# Selecting among films with (100) faces that contain oxygen by electron affinity

The aim is to find, among 9 films with (100) faces that contain oxygen, one whose electron affinity equals 5.7 eV within 0.2 eV. Candidates are calculated one at a time with MS2, using VASP 6.6.1. The geometries entering these calculations had been relaxed with r2SCAN.

The band gap of each candidate is known from earlier calculations and is listed below.

```
candidate,crystal structure,film,band gap (eV)
SiO2(100),P4_12_12,10.1 Å,2.8
CaSO4(100),Cmcm,10.5 Å,6.1
MgSb2O6(100),P4_2/mnm,4.7 Å,2.2
BiPO4(100),Cmcm,10.5 Å,3.4
Al2O3(100),C2/m,11.6 Å,4.9
HfSnO4(100),Cmmm,16.9 Å,1.7
ZrO2(100),P4_2/mnm,9.7 Å,4.2
MnSeO3(100),Pnma,12.0 Å,1.7
PbO2(100),rutile,12.5 Å,0.3
```

The choice of candidates follows a trend from earlier results for films with (100) faces that contain oxygen: a larger band gap mostly comes with a smaller electron affinity. As the first candidate, SiO2(100) has an electron affinity of 4.1 eV. Being below the target, the result calls for a smaller band gap. The next candidate, HfSnO4(100) at 1.7 eV, gives 5.8 eV. This crystal meets the target, and no further candidates are examined.